Finding a crystal with a required electron affinity among films with (11-20) faces

The task is to find, among 9 films with (11-20) faces, a crystal whose electron affinity is 2.6 eV, allowing a deviation of 0.1 eV. We calculate the candidates one after another with BLYP in SIESTA. The geometry of each crystal was fixed in advance by a relaxation with PBE. The following table gives the band gap for every candidate. These values were obtained in earlier calculations.

```
candidate          crystal structure             film  band gap (eV)
MgAlGaO4(11-20)                  R3m            4.8 Å           2.72
Pb4TeSeS2(11-20)                 R3m            8.8 Å           1.27
Si3Ge(11-20)                     R3m  3.9 Å, H-capped           2.28
Li2NbBiO6(11-20)                 R-3            5.3 Å           1.03
Al2Ga3AsP4(11-20)                R3m            7.9 Å           1.41
CdPbSeS(11-20)                   R3m           10.6 Å           1.68
YAlO3(11-20)                    R-3c            5.3 Å           4.10
Cd2HgSeS2(11-20)                P3m1            4.3 Å           1.92
Ga2InSb2As(11-20)               P3m1            6.6 Å           0.46
```

To choose among the candidates, we can draw on earlier results for films with (11-20) faces. In these, crystals with a larger band gap mostly have a smaller electron affinity. For the first run we choose Al2Ga3AsP4(11-20), and obtain 3.6 eV. Since the value is too high, the next candidate should have a larger band gap. We take Si3Ge(11-20) (2.28 eV) and find 2.6 eV. This crystal meets the target within the tolerance, which concludes the search.